At what strain along [110] under uniaxial stress does the mean nearest-neighbour distance of FeF2 (rutile) reach 2.021 Å, within 0.001 Å? Calculations with PBEsol in VASP 6.6.1 answer this question. Only the settings -2, -1, 0, +1 and +2 % can be computed.

Starting at 0 %, we obtain 2.015 Å. At this stage the value is too low. Because stretching a crystal usually moves its atoms apart, the search moves to +2 %. The result is 2.029 Å. A linear estimate from the last two runs puts the target near +0.9 %. We run at +1 %, the closest available setting, and obtain 2.021 Å. This value is close enough to the target of 2.021 Å. No further run is needed.